Let us ask at what strain along [001] under uniaxial stress the mean nearest-neighbour distance of TiTaC2 (C2/m) equals 2.176 Å, allowing a tolerance of 0.001 Å. The answer comes from calculations with PBEsol, made in GPAW. We are restricted to the settings 0, +0.75, +1.5 and +2.25 %, since these are the only ones for which calculations can be run.

The first run, at +2.25 %, gives 2.179 Å. It helps here to recall that stretching a crystal usually moves its atoms apart. The value obtained so far is too high, so the next run uses +0.75 %, on the side this indicates, and yields 2.170 Å. A straight line through the last two points meets the target at about +1.75 %. The nearest available setting, +1.5 %, yields 2.176 Å. With this result inside the tolerance, the search is complete. It took three runs.